At which biaxial strain in the (001) plane does the density of ZrHfGe2O8 (I-4) come to 7.40 g/cm³, within 0.01 g/cm³? The following runs with r2SCAN in VASP settle this. Only the settings -3, -2, -1 and 0 % can be used for runs.

A first run at 0 % yields 7.24 g/cm³.

The current value is too low. Since stretching a crystal usually lowers its density, the next setting has to lie on the side that corrects this, which is -2 %. It gives 7.40 g/cm³. With that, the target is reached within the tolerance and the workflow stops.